## Biaxial strain in the (001) plane required for a target volume per atom in NiSi2 (fluorite)

This memo describes a search for the biaxial strain in the (001) plane at which NiSi2 (fluorite) has a volume per atom of 13.09 Å³, within 0.01 Å³. Each run is a calculation with PBEsol in VASP. Only the settings -1.5, -0.75, 0, +0.75 and +1.5 % can be used for the calculations.

Starting at 0 %, the calculation gives 13.05 Å³. So far the result is too low. It is known that stretching a crystal usually gives it more volume, and this points to +0.75 % as the next setting. That run gives 13.11 Å³. Between 0 % and +0.75 %, two adjacent settings, the result passes through 13.09 Å³, yet neither setting lands within the tolerance. The closest result is 13.11 Å³, from +0.75 %. A linear estimate places 13.09 Å³ at roughly +0.50 %.